# Which of the point defects in crystals that contain sulfur has the defect formation energy we want

Here we have 14 point defects in crystals that contain sulfur, and we want the one whose defect formation energy is 5.7 eV, give or take 0.2 eV. The defect formation energy of each candidate gets calculated with PBE in GPAW, one after the other. The table below lists the maximum shift of a host atom of each candidate, known from earlier calculations.

| candidate | crystal structure | defect | max. shift of a host atom (Å) |
|---|---|---|---|
| WSeS | – | W vacancy, sheet, cell of 35 atoms | 0.12 |
| Zn2HgS3 | P6_3mc | Zn vacancy (site 1 of 2), cell of 35 atoms | 0.12 |
| ZnS | I-4m2 | Li interstitial, −1.5% biaxial strain in the (001) plane, cell of 33 atoms | 0.10 |
| Hf3Te3Se2S | – | Se-on-Te antisite (site 3 of 3), sheet, cell of 27 atoms | 0.04 |
| ZnAlInS4 | R3m | Al-on-Zn antisite, cell of 28 atoms | 0.27 |
| Pb2SeS | R-3m | Se vacancy, cell of 27 atoms | 0.08 |
| Cd4Se3S | Pm-3m | Se-on-S antisite, cell of 32 atoms | 0.06 |
| Zn2SeS | C222 | Se vacancy, +0.75% biaxial strain in the (110) plane, cell of 31 atoms | 0.70 |
| Ga2S3 | Cc | S vacancy (site 2 of 3), cell of 29 atoms | 0.68 |
| Li2S | Immm | S interstitial, +3.6% biaxial strain in the (110) plane, cell of 25 atoms | 1.01 |
| GaInS2 | – | S vacancy (next to 3 Ga), sheet, cell of 35 atoms | 0.22 |
| Ba4In2Te2S5 | P4/mbm | S-on-Te antisite, cell of 26 atoms | 0.07 |
| GeS | – | S-on-Ge antisite, sheet, cell of 32 atoms | 0.58 |
| Ge2Sn2Se3S | R3m | S-on-Sn antisite (next to 3 Se), cell of 32 atoms | 0.27 |

Because earlier results for point defects in crystals that contain sulfur show a larger maximum shift of a host atom mostly paired with a higher defect formation energy, the maximum shift of a host atom guides which candidate to try.

The search opens with the Se-on-Te antisite in Hf3Te3Se2S, with a defect formation energy of −0.8 eV.

The result lies below the target. The next candidate therefore has a larger maximum shift of a host atom, namely the S interstitial in Li2S at 1.01 Å, and gives 5.6 eV.

That matches 5.7 eV, so the search ends here after two runs.